Which of these 12 crystals that contain niobium has a transverse speed of sound of 1.5 km/s, within 0.1 km/s? I calculated the transverse speed of sound with PET-OMat-S in UPET 0.3.1, one candidate at a time. The table below gives the mean nearest-neighbour distance of each candidate, taken from earlier calculations.

| candidate | structure | mean nearest-neighbour distance (Å) |
|---|---|---|
| NbGe3 | Pm-3n | 2.66 |
| TiNb5Co8Ag2 | P2/m | 2.51 |
| Ti2NbCN2 | I4mm | 2.12 |
| TaNbCN | R-3m | 2.21 |
| TiNbSi4 | F222 | 2.55 |
| TiNbO4 | Pmn2_1 | 1.99 |
| Ta3Nb3W2 | Pmmm | 2.83 |
| NbWSi3Ge | P4mm | 2.65 |
| NbW4 | C2/m | 2.75 |
| TaNbCN | Pma2 | 2.22 |
| NbV3C4 | Cmmm | 2.10 |
| TiTa4NbC4 | C2/m | 2.17 |

Earlier results for crystals that contain niobium show that those with a larger mean nearest-neighbour distance mostly have a lower transverse speed of sound. I used this to guide the choice. For NbW4, the first one I calculated, the transverse speed of sound is 2.6 km/s. That is too high, so next is a crystal with a larger mean nearest-neighbour distance: Ta3Nb3W2, with 2.83 Å. It gives 1.5 km/s. This is the crystal I was looking for, so the search ends here.